**The mean nearest-neighbour distance of NbN (wurtzite) as a function of pressure**

We look for the pressure at which the mean nearest-neighbour distance of NbN (wurtzite) reaches 1.958 Å, within 0.001 Å, using PBEsol in GPAW. The available settings are 0, 3, 6 and 9 GPa, and runs are limited to these.

First, at 0 GPa: 1.965 Å.

So far the result is too high. Given that pressure usually brings the atoms closer together, 3 GPa is the natural next step, and it gives 1.958 Å.

That is close enough to the target of 1.958 Å, and the search stops here.